This problem asks for the biaxial strain in the (001) plane that brings the density of Na3SbSe4 (I-43m) to 3.983 g/cm³, within 0.009 g/cm³. Each run is a PBE calculation in VASP. Runs are possible at -2.4, -1.2, 0, +1.2 and +2.4 %, and at no intermediate or other setting.

Starting at 0 %, the calculation gives 3.903 g/cm³. With the value too low, the choice of the next setting follows from physics: stretching a crystal usually lowers its density. The run at -1.2 % gives 3.954 g/cm³. A straight line through the last two runs reaches the target at about -1.9 %. The nearest available setting is -2.4 %, which gives 4.001 g/cm³. Since -2.4 % and -1.2 % are adjacent settings whose results enclose the target of 3.983 g/cm³, and neither lies within the tolerance, no suitable setting exists. The best available is -2.4 %, giving 4.001 g/cm³. A linear estimate between the two results puts the target at about -1.9 %.